Using revPBE in FLEUR MaX-R8.1, we calculate the minimum direct gap of 8 crystals with the rock-salt structure one after another until one reaches 4.57 eV within 0.08 eV. We use crystal structures that were previously relaxed with PBE. The table collects the mean atomic mass of the candidates, which we know before starting.

```
candidate,mean atomic mass (u)
MgO,20
BaS,85
ZnO,41
CaTe,84
CaS,36
PbS,120
CaO,28
CaSe,60
```

In earlier results for crystals with the rock-salt structure, the minimum direct gap is mostly smaller where the mean atomic mass is higher. This guides which candidate we examine next.

The search begins with PbS, which yields 0.55 eV. To bring the value up, we select MgO, whose mean atomic mass of 20 u is lower, and obtain 4.59 eV. This crystal therefore matches the target of 4.57 eV, and the search stops after two runs.